Searching crystals that contain magnesium for a wanted band gap

Using HSE06+D3 in VASP 6.6.1, the band gap was calculated for one candidate at a time, to find which of 11 crystals that contain magnesium reaches 3.027 eV, within 0.100 eV.

The volume per atom of each candidate is known from earlier calculations and listed below.

```
candidate,structure,volume per atom (Å³)
MgH6C2,P2_1/c,8.302
MgPSe3,R-3,24.202
MgCl2,R-3m,22.872
MgGa2Se4,R-3m,24.258
Mg2Al2Te2S3,P-3m1,23.938
Mg2AsPSe6,R3,24.785
Mg2Al2Se5,P-3m1,23.155
MgAsSe3,R-3,25.279
MgSc2Se4,R-3m,27.729
MgAl2Se4,R-3m,24.065
Mg2In2Te2S3,P-3m1,26.120
```

The choice is guided by earlier results for crystals that contain magnesium. In these, crystals with a larger volume per atom mostly have a smaller band gap.

Starting with MgSc2Se4, the calculated band gap is 2.385 eV.

Below the target, so the search turns to a smaller volume per atom. For MgAsSe3, with a volume per atom of 25.279 Å³, the result is 2.487 eV.

The value falls short, which points to a crystal with a smaller volume per atom. Next is Mg2Al2Te2S3 (23.938 Å³), giving 3.035 eV.

So this is the crystal we were after, and no further candidates need checking.